The aim was to find which of 10 single layers has an ionisation energy of 5.630 eV, within 0.040 eV. Candidates were calculated one after another using PBEsol in the unnamed code. Earlier calculations provide the band gap for every candidate. These values are given in the following table.

```
candidate  band gap (eV)
NaNbCl6             2.34
HfTiSe2S2           0.00
CaHCl               3.76
GeTe                0.65
Bi5SbSe9            0.65
Bi2Se3              1.11
ZnGa2O4             0.60
Bi3SbTe6            0.83
BiSbTeS2            1.13
MoS2                1.81
```

For single layers, earlier results indicate that the ionisation energy is mostly higher where the band gap is larger. The choice of candidates follows this trend.

For the first candidate, BiSbTeS2, the ionisation energy came out as 6.009 eV. Since the value was above the target, we chose a crystal with a smaller band gap. The choice was GeTe, at 0.65 eV, which gave 4.094 eV. A linear estimate based on the last two results points to a band gap of about 1.04 eV. The next candidate was therefore Bi2Se3, at 1.11 eV, which gave 5.620 eV. It is therefore the crystal that was looked for. The search required three runs.